At which strain along [100] under uniaxial stress does the mean nearest-neighbour distance of VWC (Pmn2_1) reach 2.0517 Å, within 0.0009 Å? I answered this with MACE-MPA-0 calculations in MACE 0.3.16. I have -1.6, -0.8, 0, +0.8 and +1.6 % to choose from when setting up runs, and nothing in between.

At +0.8 % the result is 2.0556 Å.

The result so far is too high. Since stretching a crystal usually moves its atoms apart, I moved to 0 %, which gives 2.0511 Å.

That is close enough to 2.0517 Å, so I ended the search here.